### Lattice parameter a across crystals of space group P312 that contain tungsten and the search for a target value

We want to find, among 12 crystals of space group P312 that contain tungsten, one with a lattice parameter a of 4.929 Å, give or take 0.003 Å. I calculate the lattice parameter a with PBE in VASP 6.6.1 for one candidate after the other. For every candidate the mean atomic mass is already available, as shown in the following table.

| candidate | mean atomic mass (u) |
|---|---|
| TiAl10W | 41.8 |
| CrAl10W | 42.1 |
| Al7Pt3WMo | 87.8 |
| TaAl10W | 52.9 |
| NbAl7Rh3W | 64.5 |
| Al7Ni3WMo | 53.7 |
| TaAl7Rh3W | 71.9 |
| Al7Rh3WMo | 64.8 |
| TiAl7Rh3W | 60.8 |
| Al10WMo | 45.8 |
| NbAl10W | 45.5 |
| Al7Ir3WMo | 87.1 |

Among crystals of space group P312 that contain tungsten, a higher mean atomic mass has mostly gone with a larger lattice parameter a in earlier results. That helped decide which candidate to try.

First came Al7Rh3WMo. Its lattice parameter a came out at 4.950 Å. Too high, so the search moved to a lower mean atomic mass. The next candidate, TiAl7Rh3W with 60.8 u, gave 4.929 Å. With 4.929 Å, TiAl7Rh3W meets the target of 4.929 Å. In all, this took two runs.